Which of 13 crystals that contain indium has a maximum zone-centre phonon frequency without LO shift of 333.64 cm⁻¹, to within 10.00 cm⁻¹? The maximum zone-centre phonon frequency without LO shift is calculated for one candidate at a time, with PBE in SIESTA. We already know the mean atomic mass of all the candidates. The values are listed below.

| candidate | structure | mean atomic mass (u) |
|---|---|---|
| In4Cu | Ccce | 104.6 |
| Ga3In3SbAs5 | Pm | 87.5 |
| In2Sn5 | C2/m | 117.6 |
| InBN2 | R3m | 38.4 |
| YInN2 | I4_1/amd | 57.9 |
| InAuPd | half-Heusler | 139.4 |
| In4CuAg | I422 | 105.1 |
| InNiAu2 | Pmmm | 141.9 |
| InAs | zinc blende | 94.9 |
| InAg6Sn | P4/mmm | 110.1 |
| AlGaIn2Se6 | P-6m2 | 80.0 |
| GaInP2 | P3m1 | 61.6 |
| In4CuPd | I422 | 104.9 |

Previous work on crystals that contain indium shows that a higher mean atomic mass mostly comes with a lower maximum zone-centre phonon frequency without LO shift, which gives us a sensible order in which to try the candidates.

Our first candidate, In4CuPd, gives 190.79 cm⁻¹. The result is below the target, so we move to a crystal with a lower mean atomic mass. We choose Ga3In3SbAs5 (87.5 u), which gives 228.03 cm⁻¹. To bring the value up, we pick a crystal with a lower mean atomic mass: AlGaIn2Se6, at 80.0 u. This gives 337.20 cm⁻¹. That matches the target of 333.64 cm⁻¹ within the tolerance, and the search is complete after three runs.